**Strain along [110] under uniaxial stress as a means to set the band gap of WO3 (P4/ncc)**

DSH calculations with the unnamed plane-wave code locate the strain along [110] under uniaxial stress giving WO3 (P4/ncc) a band gap of 3.032 eV (tolerance 0.040 eV). All crystal structures had been relaxed with r2SCAN prior to these calculations. Calculations are available only at -3, -1.5, 0, +1.5 and +3 %.

Starting at -3 % gives 3.186 eV. An end setting was tried first, and its result exceeded the target. Settings on one side are left, so 0 % is run next, yielding 3.013 eV.

This is within tolerance of the target, and no further runs are needed. Between the runs, interpolation gives about -0.33 % for exactly 3.032 eV.